Which of 9 films that contain oxygen has a work function of 3.966 eV, within 0.090 eV? The work function is calculated with r2SCAN in the unnamed plane-wave code, one candidate at a time.

Earlier calculations give the mean nearest-neighbour distance of each candidate:

| candidate | crystal structure | film | mean nearest-neighbour distance (Å) |
|---|---|---|---|
| RuO2(110) | Pa-3 | 5.1 Å | 1.884 |
| Ba6Sr4Pd5O15(100) | – | 10 Å, Sr at the surface | 2.197 |
| ZrTi2O(100) | Cmmm | 4.7 Å | 2.139 |
| Sr2AlO4(001) | I4/mmm | 12.4 Å | 2.092 |
| NbSbO2(110) | – | 8 Å, Sb at the surface | 2.057 |
| Ba2LuCu3O6(101) | P4/mmm | 7.2 Å | 2.013 |
| SrCu2O3(100) | Cmmm | 5.9 Å | 2.003 |
| ZnCdO2(010) | Pmn2_1 | 18.3 Å | 1.992 |
| NbWO4(100) | Cmmm | 3.5 Å | 1.942 |

Earlier results hold a useful trend for films that contain oxygen. Their work functions mostly fall as their mean nearest-neighbour distances rise, so a larger mean nearest-neighbour distance points to a smaller work function, and this guides the choice.

We start with NbSbO2(110) and obtain 3.372 eV.

Too low, so we move to a smaller mean nearest-neighbour distance. For SrCu2O3(100), with 2.003 Å, the result is 3.969 eV.

That meets the tolerance. The search ends here after two runs.